**Among crystals of four elements, a crystal with a given mean nearest-neighbour distance**

Among 9 crystals of four elements, the aim is to find one with a mean nearest-neighbour distance of 2.757 Å, within 0.030 Å, by calculating the mean nearest-neighbour distance with PET-OMat-S in UPET for one candidate after another. Each candidate's mean atomic mass is known beforehand and appears in the table below.

```
candidate,mean atomic mass (u)
Ba2ZrSnO6 (Fm-3m),58.06
In4As2PN (P-42m),81.76
HfTiCN (Pm),63.09
Gd2GaAu2P (P-6m2),134.86
TmNi2B2C (I4/mmm),53.32
HfVRuN3 (I4mm),62.09
LaNi2SnPb (I4mm),116.44
Ta2NbBiO10 (Pm),58.84
Si3Ge2Sn2C3 (R3m),50.30
```

Since earlier results for crystals of four elements show a higher mean atomic mass mostly going with a larger mean nearest-neighbour distance, the candidates are chosen accordingly. To begin with, HfVRuN3 is calculated and yields 2.053 Å. Too low a result calls for a higher mean atomic mass, and LaNi2SnPb, with 116.44 u, gives 2.710 Å. Since the result is too low, the next candidate has a higher mean atomic mass. This is Gd2GaAu2P, at 134.86 u, and it gives 2.752 Å. The crystal thus meets the target within the tolerance, and the search ended.